This search determines the pressure that brings the shortest interatomic distance of VSb (zinc blende) to 2.424 Å, within 0.020 Å. Calculations use PBE and are performed in the unnamed plane-wave code. Runs are available only at the following settings: -2, -1, 0, 1.8, 30, 45 and 60 GPa.

Starting at 0 GPa, the result is 2.675 Å. As pressure usually brings the atoms closer together, a value that is too high indicates on which side to continue. The next run uses 30 GPa and yields 2.415 Å. This value lies within the tolerance around the target of 2.424 Å, so the search stops here.